Among 13 crystals that contain boron, the aim is an estimated Vickers hardness of 8.67 GPa (tolerance 0.50 GPa). Candidates are calculated one by one using PET-MAD-S 1.6 in UPET.

Below, each candidate is given with its formation energy from prior calculations.

| candidate | formation energy (eV/atom) |
|---|---|
| B4SbAsP2 (Cm) | -0.098 |
| Al2BAs2P (I-4m2) | -0.316 |
| InB3Sb4 (P-43m) | 0.444 |
| BN (zinc blende) | -1.363 |
| GaBSbAs (R3m) | -0.034 |
| Al5BP2N4 (P3m1) | -1.069 |
| Al2Ga2B3As7 (I-4m2) | -0.160 |
| In2BSb2As (Pm) | 0.091 |
| GaB5P6 (P31m) | -0.383 |
| AlInB2P4 (Amm2) | -0.174 |
| Ga5BAs2N4 (P3m1) | -0.344 |
| B4SbAs3 (P-43m) | 0.046 |
| InBAsP (P3m1) | 0.028 |

Prior data on crystals that contain boron link a higher formation energy with a lower estimated Vickers hardness in most cases. This relation directs the search. Starting with Al2Ga2B3As7, we obtain an estimated Vickers hardness of 9.42 GPa. The value is too high. Next comes B4SbAsP2, with a higher formation energy of -0.098 eV/atom, giving 18.24 GPa. The rule of thumb fails for B4SbAsP2, whose result moved away from the target. The formation energy alone does not decide the outcome. To lower the result, the search moves to a higher formation energy with In2BSb2As (0.091 eV/atom), which gives 4.10 GPa. The last two results, joined by a straight line, point to a formation energy of roughly 0.030 eV/atom. InBAsP, with 0.028 eV/atom, is nearest among those left and returns 7.24 GPa. The result falls short of the target. We turn to GaBSbAs, whose formation energy is lower at -0.034 eV/atom, and obtain 8.80 GPa. This crystal meets the target of 8.67 GPa within the tolerance, so the search stops here.